Among 14 crystals that contain cobalt, one with a volume per atom of 16.03 Å³, within 0.30 Å³, is sought. Candidates are calculated one at a time with PET-OMat-S in UPET.

The table gives the known mean atomic mass of each candidate.

\begin{tabular}{lrr}
\hline
candidate & structure & mean atomic mass (u) \\
\hline
CrFeCo2P2 & P-62m & 48 \\
FeCo3Ni3Pd5 & P31m & 78 \\
MnCoCu5Pd & Pmm2 & 67 \\
VCo2MoSb4 & P-6m2 & 94 \\
Mn3Co5 & Im-3m & 57 \\
Co3Ag3Sn2 & R-3m & 92 \\
La2Co2I & P-6m2 & 105 \\
Co2RhRu & Cmmm & 80 \\
VCo6Ge6 & P6/mmm & 65 \\
AlCo2CuO4 & C2/m & 34 \\
Co5AuSn2 & Amm2 & 91 \\
CoAg2Au & Pmm2 & 118 \\
Co7PtSiGe7 & Cm & 72 \\
AlFeCo2 & Cmcm & 50 \\
\hline
\end{tabular}

Among crystals that contain cobalt, a higher mean atomic mass has mostly come with a larger volume per atom in earlier results, which guides the selection. For Co5AuSn2, the first candidate, the volume per atom comes out as 14.00 Å³. The result is too low, which points to a higher mean atomic mass. The next candidate is therefore La2Co2I, with a mean atomic mass of 105 u, and it gives 25.66 Å³. Since the result lies above the target, the next candidate should have a lower mean atomic mass. The choice is Co3Ag3Sn2 (92 u), giving 16.13 Å³. This crystal matches the target, and the search ends here.